Finding the number of layers that gives CuI (P4/nmm) the wanted band gap

The aim here is to find the number of layers at which CuI (P4/nmm) has a band gap of 2.6 eV, to within 0.1 eV, using r2SCAN+D3(BJ) in GPAW. The calculations are limited to a fixed set of settings, namely 1, 2, 3 and 5 layers.

We start at 2 layers, which gives 2.3 eV. That falls short of the target, but with one point we cannot say which way to move. A run at 1 layer gives 2.6 eV. Since this lies within the tolerance, no further runs are needed.